The aim is to find the biaxial strain in the (10-10) plane at which TiNb3CN3 (R3m) reaches a volume per atom of 9.991 Å³, to within 0.030 Å³. We use PBEsol calculations, run in VASP. We can only run the calculation at -4.5, -3, -1.5 and 0 %.

To begin with, we calculate at 0 % and get 10.368 Å³. The value so far is too high. Since stretching a crystal usually gives it more volume, the next setting to try is -3 %, which gave 9.988 Å³. That falls within the tolerance, which finishes the search after two runs.